A screen of crystals of three elements by minimum direct gap

The search covers 13 crystals of three elements, looking for a minimum direct gap of 2.39 eV with a tolerance of 0.20 eV. Each candidate is calculated separately with SCAN in VASP. Geometries come from a separate, earlier relaxation with PBEsol.

The table gives the known mean atomic mass of every candidate.

| candidate | mean atomic mass (u) |
|---|---|
| Y2Sc3N5 (R-3m) | 38 |
| HfGeO4 (I4_1/a) | 53 |
| AlBN2 (Cm) | 16 |
| Si2CO6 (C222) | 18 |
| CdSnO3 (Cm) | 56 |
| TiWO5 (I4mm) | 45 |
| Si6SnC7 (R3m) | 27 |
| Sc3GaO6 (R3) | 30 |
| K3NbO8 (I-42m) | 28 |
| LiZnSb (P6_3mc) | 65 |
| LuTlTe2 (R-3m) | 159 |
| Na2Zn2S3 (P2_1/c) | 39 |
| MgZn2Te3 (P3m1) | 90 |

The choice is guided by earlier results for crystals of three elements: in these, a higher mean atomic mass mostly comes with a smaller minimum direct gap. The search opens with LiZnSb, at 0.40 eV. A value that is too low calls for a lower mean atomic mass, so Si6SnC7, whose mean atomic mass is 27 u, is calculated next, giving 2.51 eV. This is the crystal sought, and the search ends.